Target for Ni5Au3 (I4/mmm): density of 13.59 g/cm³, tolerance 0.02 g/cm³. The setting varied is biaxial strain in the (110) plane. Calculations use SevenNet-0 in SevenNet. The grid of settings is fixed at -3, -2, -1 and 0 %, so every run has to use one of these.

The starting run, at 0 %, yields 13.39 g/cm³. Current result: too low. Because stretching a crystal usually lowers its density, -2 % is the setting to try next. The run gives 13.55 g/cm³. The last step helped but fell short. Going on to -3 % gives 13.64 g/cm³. Result of the search: no setting fits. The neighbours -3 % and -2 % bracket 13.59 g/cm³, but both lie outside the tolerance. Closest is -2 % with 13.55 g/cm³. A straight line through both results crosses 13.59 g/cm³ at roughly -2.4 %.

For reference, the full sequence of runs is collected in the following table.

| strain (%) | density (g/cm³) |
|---|---|
| 0 | 13.39 |
| -2 | 13.55 |
| -3 | 13.64 |